The task is to find which of 13 crystals of space group P4/mmm has a Debye temperature of 403.36 K, to within 9.00 K. The Debye temperature is calculated for one candidate at a time with PBEsol in the unnamed code.

The table below lists the volume per atom of every candidate, as obtained in earlier calculations.

| candidate | volume per atom (Å³) |
|---|---|
| Al5Ni2PtRu2 | 12.9 |
| ZrHf2NbN4 | 11.3 |
| AlIr2W | 14.0 |
| Al5FeCu4 | 12.5 |
| NbNi2Rh | 12.7 |
| HfTi2NbN4 | 10.2 |
| CdPbSeS | 24.2 |
| MgZr2As3Cl | 21.6 |
| Ti2SnPbO6 | 11.9 |
| BaNaZr2O6 | 14.4 |
| BaSn2PbO6 | 13.8 |
| Ti2AlRu | 14.9 |
| HfMoSi4 | 14.4 |

In crystals of space group P4/mmm, earlier calculations show the Debye temperature tending to be lower when the volume per atom is larger. Candidates are chosen with this in mind. Starting with BaNaZr2O6, the Debye temperature comes out at 506.86 K. The value exceeds the target. We therefore moved to Ti2AlRu, whose volume per atom is larger at 14.9 Å³, and obtained 399.17 K. Ti2AlRu meets the target with 399.17 K, after two runs.